### Selection of a crystal from films that contain silicon by its ionisation energy

We screen 13 films that contain silicon for an ionisation energy of 4.78 eV, allowing 0.10 eV, with sequential HSE06 calculations in VASP. The geometries stem from an earlier relaxation at the PBEsol level.

Earlier calculations give the following values of band gap for the candidates.

| candidate | crystal structure | film | band gap (eV) |
|---|---|---|---|
| Mg4SiGe(11-20) | R-3m | 11.2 Å | 0.6 |
| SiSnC(11-20) | P3m1 | 3.6 Å | 1.8 |
| ZrSiC2(11-20) | R3m | 6.6 Å | 1.4 |
| Si3Ge2Sn(100) | Imm2 | 8.0 Å, H-capped | 1.6 |
| TiPtSi(010) | Pnma | 3.8 Å | 0.2 |
| SiSnC2(11-20) | R3m | 10.0 Å | 1.1 |
| SiSn(001) | Pmma | 18.1 Å, H-capped | 0.6 |
| Lu2Si2O7(110) | C2/m | 15.9 Å | 5.8 |
| SiGe3Cl(010) | – | 13 Å, H-capped, Cl at the surface | 1.0 |
| Si3Br(111) | – | 9 Å, H-capped, Br at the surface | 1.6 |
| ZnSiCS(11-20) | R3m | 9.9 Å | 1.9 |
| TiSiO4(110) | Imm2 | 4.9 Å | 1.7 |
| SiGeO4(110) | I4_1md | 6.5 Å | 4.8 |

Earlier results for films that contain silicon show that those with a larger band gap mostly have a higher ionisation energy, and this guides the choice of candidates.

The first candidate is ZrSiC2(11-20), whose ionisation energy comes out at 3.96 eV.

Since the result is too low, the next candidate has a larger band gap. ZnSiCS(11-20) (1.9 eV) gives 5.48 eV.

A straight line through the last two results puts the target at a band gap of about 1.7 eV. Of the remaining candidates, TiSiO4(110) comes closest (1.7 eV) and gives 7.03 eV.

With TiSiO4(110), the value moves the wrong way, which shows that factors besides the band gap matter. We proceed with further candidates. A smaller band gap should lower the result, so we calculate Si3Ge2Sn(100), with 1.6 eV, and find 4.81 eV.

This crystal is therefore the one we look for, and the search ends.